At which biaxial strain in the (001) plane does the volume per atom of CuO (P4_2/mmc) come to 11.39 Å³, within 0.03 Å³? We determine this with MACE-MPA-0 in MACE. Calculations are possible at -1.5, 0, +1.5 and +3 % and at no intermediate or further settings.

At 0 %, the first run yields 11.19 Å³. The current result is too low. It is known that stretching a crystal usually gives it more volume. The search accordingly steps to +3 %, where the value becomes 11.63 Å³.

From a linear estimate through the last two runs, the target lies at about +1.4 %. The closest setting we can use is +1.5 %, which gives 11.41 Å³. This lies within the tolerance of the target, so the search ends.